This section determines the biaxial strain in the (001) plane for which the mean nearest-neighbour distance of ZrHfGe2O8 (Pmmm) is 2.0159 Å within 0.0020 Å. All runs use PBE in the unnamed code. Runs are available at -1, 0, +1 and +2 % and at no intermediate or further settings.

A first run at 0 % results in 1.9885 Å. So far the result is too low. From physics, stretching a crystal usually moves its atoms apart. Accordingly, +1 % was run next, and it gave 2.0023 Å. Drawing a straight line through the last two points puts the target near +2.0 %. The run at +2 %, the nearest available setting, gives 2.0157 Å. This meets the target within the tolerance. The search stops here, with three runs made in total.